To find which of 11 crystals of space group R3m reaches a band gap of 1.1 eV within 0.1 eV, calculations with MS2 in GPAW 26.7.0 are made candidate by candidate.

The table below lists the mean atomic mass, already known, for each candidate.

| candidate | mean atomic mass (u) |
|---|---|
| RbClO3 | 33.8 |
| GaBN2 | 27.1 |
| Cd2TeSe | 107.8 |
| Hg2TeSe | 151.9 |
| AlInP2 | 50.9 |
| Zn2TeSe | 84.3 |
| GaInP2 | 61.6 |
| KNbO3 | 36.0 |
| KNbSe3 | 73.8 |
| Al2AsP | 40.0 |
| KNbS3 | 45.6 |

The choice is guided by earlier results for crystals of space group R3m: in these, a higher mean atomic mass mostly comes with a smaller band gap.

For KNbSe3, the first candidate, the result is 0.2 eV.

Too low a result calls for a lower mean atomic mass, and AlInP2, with 50.9 u, gives 1.7 eV.

Linear estimation from the last two results suggests a mean atomic mass of about 60.1 u. Nearest among those left is GaInP2, with 61.6 u, which gives 1.1 eV.

Since this is within the tolerance of the target value, this crystal is the one that was looked for, found after three runs.